# Screening crystals of space group P-6m2 that contain oxygen by shear modulus

The aim is to find, among 13 crystals of space group P-6m2 that contain oxygen, one whose shear modulus comes to 33.10 GPa, within 2.00 GPa. I ran SevenNet-0 in SevenNet for one candidate at a time.

From earlier calculations I already have the formation energy of every candidate. They are listed here:

```
candidate  formation energy (eV/atom)
Y2ScAlO6                        -3.42
Mg5HgO6                         -2.19
Mg2ZnCuO4                       -1.81
LuYSc2O6                        -3.59
ZnCd2O3                         -1.08
KMg4AsO3                        -1.69
Sc2AlGaO6                       -3.02
YSc2AlO6                        -3.25
Ti4TeO3                         -1.75
RbCaCO3F                        -2.45
LuSc2AlO6                       -3.35
Lu2GaInO6                       -2.71
Y2GaInO6                        -2.66
```

Earlier results show that, among crystals of space group P-6m2 that contain oxygen, a higher formation energy mostly goes with a lower shear modulus. This guided which candidate I tried next.

I started with KMg4AsO3, whose shear modulus came out as 20.73 GPa.

The value lies below the target, so I went on to Mg5HgO6, whose formation energy is lower (-2.19 eV/atom). It gave 35.39 GPa.

A straight line through the last two results puts the target at a formation energy of about -2.11 eV/atom. Of the candidates left, Mg2ZnCuO4 comes nearest with -1.81 eV/atom, and it gave 33.08 GPa.

Since this result is within the tolerance, I stopped here. This is the crystal the search was for.